At which strain along [0001] under uniaxial stress does Ti8C5 (R-3m) have a transverse strain of -0.28 %, to within 0.03 %? We address this with PET-OMAD-S calculations in UPET 0.3.1. Only the settings -1.5, -0.75, +0.75 and +1.5 % were available for the runs.

The starting point is -1.5 %. It gives 0.36 %. The result so far is too high. It is known that a crystal that is stretched in one direction usually shrinks across it. The next run therefore uses +0.75 %. It gives -0.13 %. A straight line through the last two runs reaches the target at about +1.44 %. The nearest available setting is +1.5 %. It gives -0.27 %. The run at +1.5 % gives -0.27 %, which is close enough to -0.28 %. This concludes the search.